The density of states near the Fermi level of LiFe3Co3Ge4 (R3m) as a function of share of Ge replaced by Si

The aim was to find the share of Ge replaced by Si at which LiFe3Co3Ge4 (R3m) has a density of states near the Fermi level of 0.785 states/eV per atom, to within 0.005 states/eV per atom, using PBE calculations in Quantum ESPRESSO. The available runs are restricted to 0, 25, 50, 75 and 100 %, and intermediate settings were not computed.

At 0 %, the starting point, the result is 0.844 states/eV per atom. With the first run at an extreme setting giving too high a value, there was only one way to go, and 25 % was run next, giving 0.801 states/eV per atom. The last step helped but did not go far enough, so 50 %, further along, came next and gave 0.783 states/eV per atom. With this the target of 0.785 states/eV per atom is met within the tolerance, and the search is complete.